# Looking through crystals that contain oxygen for the right density

Here is the search for a density of 4.84 g/cm³, within 0.20 g/cm³, among 13 crystals that contain oxygen. Each candidate was calculated in turn with r2SCAN in VASP 6.6.1.

Here are the known values of the mean atomic mass for all the candidates.

| candidate | mean atomic mass (u) |
|---|---|
| Ca2ZnWO6 (Fm-3m) | 42.54 |
| Nb2SnPb3O9 (Cm) | 71.34 |
| La2MgBiO6 (R-3) | 60.71 |
| ZrGeO4 (I-4m2) | 37.98 |
| LuPO3 (R-3c) | 50.79 |
| HfTaSiO6 (Imm2) | 53.72 |
| InAg7O4 (R-3m) | 77.83 |
| ZrHfPb2O6 (Pmm2) | 78.01 |
| Hf2SiSnO8 (Cmmm) | 52.65 |
| ZrHf2GeO8 (P2/m) | 54.07 |
| HfTiTaO6 (Imm2) | 55.92 |
| MgZn2O3 (I-4m2) | 33.84 |
| CaZn3O4 (Cm) | 37.53 |

For crystals that contain oxygen, previous results suggest that the mean atomic mass and the density mostly rise together. Candidates with a higher mean atomic mass should therefore have a higher density, and I chose on that basis.

Hf2SiSnO8 came first and gave 7.86 g/cm³. Too high, so I picked MgZn2O3, whose mean atomic mass of 33.84 u is lower. Its result was 4.75 g/cm³. This one fits, and the search ended after two runs.